### Thickness of a film with (110) faces needed to reach a target electron affinity in AlP (zinc blende)

For AlP (zinc blende), the question is which thickness of a film with (110) faces gives an electron affinity of 4.655 eV, within 0.030 eV. Calculations with PBEsol, run in VASP, are used to answer it. Keep in mind that runs exist only for 5.8, 9.7, 13.6 and 17.4 Å, so the answer must be one of these settings.

At 13.6 Å, the starting point, the result is 4.773 eV. Too high so far. A second point is needed to see the direction, and the run at 5.8 Å gives 5.256 eV. The last step went the wrong way, so the next run is on the other side, at 17.4 Å. It gives 4.673 eV. This meets the target within the tolerance, and the search stops after three runs.